Problem: at which pressure does the minimum direct gap of AlB2N3 (R32) reach 3.469 eV, within 0.003 eV? We answer this with HSE06 calculations in the unnamed plane-wave code. Structural relaxation was not part of these runs: it had been done before with rVV10. Calculations are available only at the following settings: 0, 0.5, 1 and 2 GPa.

We begin at 0 GPa and obtain 3.478 eV.

Here the first result is too high, and it came from an extreme setting. That leaves settings on one side only. Taking 1 GPa next, we obtain 3.434 eV.

With the target between the values for 0 GPa and 1 GPa, we choose 0.5 GPa in between and find 3.470 eV.

That value lies close enough to the target of 3.469 eV, and the search stops after three runs.

By interpolation, the setting for exactly 3.469 eV is about 0.514 GPa.